Among 11 crystals of space group Pm, we look for one whose formation energy lies within 0.0300 eV/atom of −0.4301 eV/atom. The calculations use GPAW at the r2SCAN+D3(BJ) level, one candidate at a time. The candidates, with their known values of mean atomic mass, are as follows.

| candidate | mean atomic mass (u) |
|---|---|
| Hf2TeSeS2 | 104.61 |
| Hf2Mo2Te5S3 | 106.92 |
| ZrTaW2Se6S2 | 98.15 |
| Ga3In5Se5S3 | 79.64 |
| Al5Ga3Te3Se3S2 | 64.24 |
| Nb2W2Te2SeS5 | 87.33 |
| Bi5Sb3Se12 | 117.89 |
| Mo4Te5Se3 | 104.89 |
| W3MoTe6Se2 | 130.92 |
| Pt4Te3Se4S | 125.92 |
| TaAlSe2S2 | 71.67 |

Earlier results for crystals of space group Pm show that those with a higher mean atomic mass mostly have a higher formation energy, and this guides the choice of the next candidate. The calculation for Bi5Sb3Se12, the first candidate, yields a formation energy of −0.3703 eV/atom. As the value exceeds the target, a crystal with a lower mean atomic mass is chosen next. This is Mo4Te5Se3, at 104.89 u, and the result is −0.4011 eV/atom. As this falls within the tolerance, the search ends with this crystal after two runs.